**Setting the density of ZnSe (zinc blende) through the biaxial strain in the (001) plane**

Which biaxial strain in the (001) plane brings the density of ZnSe (zinc blende) to 5.309 g/cm³? We accept anything within 0.004 g/cm³. To find out, we run PBEsol in VASP 6.6.1. There are runs at -1, -0.5, 0, +0.5 and +1 %. Those are the only settings we can use.

The search begins at 0 %, which gives 5.350 g/cm³. The value came out too high. What we know is that stretching a crystal usually lowers its density. So +1 % is the sensible next step. It gives 5.308 g/cm³. That is close enough to the target. The search took two runs.